Which of 8 films with (11-20) faces has an ionisation energy of 6.0 eV, within 0.1 eV? We calculate the ionisation energy with PBE in SIESTA, one candidate at a time. The crystal structures had been relaxed with PBEsol before these calculations.

The following table shows the band gap for all candidates, known from earlier calculations.

| candidate | crystal structure | film | band gap (eV) |
|---|---|---|---|
| YAl2InN4(11-20) | R3m | 6.3 Å | 0.6 |
| SiGeSn(11-20) | P3m1 | 6.2 Å, H-capped | 1.5 |
| GaInBi2(11-20) | P3m1 | 9.2 Å | 0.6 |
| YScInN3(11-20) | P3m1 | 10.0 Å | 1.0 |
| ScZnAlO4(11-20) | R3m | 6.4 Å | 3.3 |
| KSbO3(11-20) | R-3 | 8.1 Å | 2.3 |
| Ga3Sb2As(11-20) | P3m1 | 4.2 Å | 1.2 |
| Al2GaP2N(11-20) | P3m1 | 3.6 Å | 1.8 |

To choose the next candidate, we use a trend seen in earlier results for films with (11-20) faces: those with a larger band gap mostly have a higher ionisation energy. Starting with YScInN3(11-20), we get an ionisation energy of 3.4 eV. The value is too low, so we choose KSbO3(11-20), which has a larger band gap of 2.3 eV. The calculation gives 6.1 eV. We are within the tolerance now, so the search stops here with this crystal after two runs.